# On the thickness of a film with (110) faces required for a target density of states near the Fermi level in Ti2AlMo (Heusler)

This section determines the thickness of a film with (110) faces at which the density of states near the Fermi level of Ti2AlMo (Heusler) reaches 0.98 states/eV per atom, within 0.02 states/eV per atom. The answer is obtained from PBEsol calculations in ABINIT 10.8.3. The available runs are restricted to the settings 4.4, 6.7, 8.9 and 11.1 Å.

Starting at 6.7 Å, the calculation returns 1.11 states/eV per atom. As the value is too high and its dependence on the setting is not yet known, the next run is placed at 8.9 Å. It gives 1.02 states/eV per atom. The last step brought the result closer without reaching the target. A further step to 11.1 Å gives 0.97 states/eV per atom. This lies within the tolerance, and the search is complete after three runs.